Choice of the biaxial strain in the (001) plane for a wanted volume per atom in TaNb3Se6 (Pm)

For TaNb3Se6 (Pm), a volume per atom of 19.254 Å³ is wanted, within 0.030 Å³. The biaxial strain in the (001) plane that gives it is found from PBEsol calculations in VASP. Available settings: -1, 0, +1 and +2 %. No other settings can be run.

A first run at 0 % gives 19.467 Å³.

The present value is too high. The side to search is set by a known relation: stretching a crystal usually gives it more volume. Accordingly -1 % is used. It yields 19.244 Å³. With this, the tolerance is met after two runs. No further runs are made.